At what biaxial strain in the (010) plane does the strain normal to the plane of Si2GeSnO8 (Imm2) reach -0.58 %, within 0.10 %? Calculations with rigid-ion Morse in LAMMPS 22 Jul 2025 answer this. Runs are possible only at -2, -1, +1 and +2 %.

At -2 %, the result is 1.28 %.

The value so far is too high. Since a crystal that is stretched in a plane usually gets thinner across it, the next setting is +1 %. It gives -0.61 %. That is within the tolerance, so no further run is needed. Total: two runs.